# Searching crystals that contain arsenic for a wanted effective electron mass

Goal: an effective electron mass of 0.045 mₑ, within 0.010 mₑ. Candidates: 11 crystals that contain arsenic. Method: rSCAN in GPAW, one candidate per run.

We already know the minimum direct gap of every candidate from earlier calculations. Here they are.

```
candidate   structure  minimum direct gap (eV)
AgAsO3            R3m                     1.04
B3AsP2           P3m1                     2.93
Li3As           Fm-3m                     2.91
B3Sb2As          P3m1                     1.24
AlGaAsP          Pmm2                     1.80
GaB5As6          Pmm2                     0.67
AlGa2SbAs2      I-4m2                     0.72
In3AsP2          P3m1                     0.59
Al2SbAs         P-4m2                     1.07
Al2InSbAs2      I-4m2                     1.10
Ga5InAs6         P3m1                     0.44
```

Among crystals that contain arsenic, earlier results link minimum direct gap and effective electron mass: those with a larger minimum direct gap mostly have a larger effective electron mass. This helps us pick. We calculate AgAsO3 first. It gives 0.332 mₑ. Too high. We move to a smaller minimum direct gap and pick Ga5InAs6, whose minimum direct gap is 0.44 eV. This gives 0.037 mₑ. This is the crystal we wanted. It took two runs.